**A search among crystals that contain cadmium for a given bulk modulus**

Among 14 crystals that contain cadmium, we look for a bulk modulus of 107.57 GPa, within 3.00 GPa, and run PBEsol in VASP 6.6.1 on one candidate at a time. Previous calculations supply the volume per atom for each candidate, listed here.

```
candidate            volume per atom (Å³)
BeCd2Te3 (P3m1)                    30.066
Cd5HgTe6 (P3m1)                    34.306
Cd4TeSe2S (Pm)                     28.706
ZnCd4Se2S3 (Imm2)                  24.806
CsRbCd2Br6 (Fm-3m)                 32.765
Tl2CdTe4 (I-4)                     34.973
Mg2CdSeS2 (Cmc2_1)                 24.334
Zn2CdO3 (I-4m2)                    13.177
Y4CdHg3 (Im-3m)                    24.726
HfCd2 (cubic Laves)                20.177
ZnCdHgSe3 (P3m1)                   26.478
MgCdGe2P4 (I-4)                    22.023
Cd2AsP3 (C2)                       22.394
Cd4Te3Se (P4/mmm)                  25.966
```

Among crystals that contain cadmium, a larger volume per atom mostly goes with a lower bulk modulus, according to earlier results. The search uses this to pick the next candidate. The search starts with Cd4TeSe2S and yields 50.37 GPa. The result falls short of the target. We therefore pick HfCd2, whose volume per atom is smaller at 20.177 Å³, and obtain 106.31 GPa. The search therefore ends with this crystal after two runs.